## Screening crystals that contain nitrogen by minimum direct gap

The question is which of 11 crystals that contain nitrogen has a minimum direct gap of 1.993 eV, within 0.100 eV. The minimum direct gap is calculated with PW91 in PySCF 2.15.1, one candidate at a time. Atomic positions and cells were taken from a prior relaxation with PBE.

The mean atomic mass of every candidate is already known and is listed below.

```
candidate        mean atomic mass (u)
GeSn5N8 (Pm)                    55.59
ScAlN2 (P3m1)                   24.99
LiNO3 (R-3c)                    13.79
GaAlN2 (P4/mmm)                 31.18
ScInN2 (P4/mmm)                 46.95
Sc2GaN3 (P-3m1)                 33.61
ScAlN2 (P4/mmm)                 24.99
Si3N4 (P6_3/m)                  20.04
GaN (wurtzite)                  41.87
Si3N4 (Fd-3m)                   20.04
WN2 (P6_3/mmc)                  70.62
```

For crystals that contain nitrogen, earlier calculations indicate that where the mean atomic mass is higher, the minimum direct gap is mostly smaller. This trend steers the search. The first candidate is WN2, with a calculated minimum direct gap of 1.711 eV. To bring the result up, a crystal with a lower mean atomic mass is needed, and ScInN2, with a mean atomic mass of 46.95 u, gives 0.633 eV. The result for ScInN2 moved away from the target, against the rule of thumb, so the mean atomic mass is clearly not all that counts. The search continues nonetheless. Since the result lies below the target, the next candidate should have a lower mean atomic mass. The crystal GaAlN2, with 31.18 u, gives 1.971 eV. The result lies within the allowed deviation from the target, and this crystal ends the search.